## Searching over share of Ir replaced by Cu for a target lattice parameter a in Ir (fcc)

Our question: at what share of Ir replaced by Cu does the lattice parameter a of Ir (fcc) reach 3.83 Å, within 0.01 Å? We answer it with PW91 calculations in SIESTA 5.4.2. The answer must come from the settings we can actually run. Those are 0, 25, 50, 75 and 100 %, and only those.

Our starting point is 0 %. There the value is 3.87 Å.

The first run sat at the edge of the available settings. Its result was too high, so every remaining candidate lies on one side. We try 50 % and get 3.77 Å.

From a straight line through the last two results, we expect the target near 20 %. The nearest setting on offer is 25 %. There we get 3.83 Å.

This is close enough to the target of 3.83 Å. We stop here.